## Tuning the density of FeCoB2 (P2_1/m) through the biaxial strain in the (001) plane

We ask at which biaxial strain in the (001) plane the density of FeCoB2 (P2_1/m) reaches 7.10 g/cm³ within 0.01 g/cm³, and answer this with PET-OMat-S calculations in UPET 0.3.1. We compute this quantity only at -1.6, -0.8, 0, +0.8 and +1.6 %.

The search begins at 0 %, which yields 7.22 g/cm³.

Because stretching a crystal usually lowers its density and the present value is too high, we choose +1.6 % as the next setting. It gives 7.10 g/cm³.

This run satisfies the tolerance and completes the search.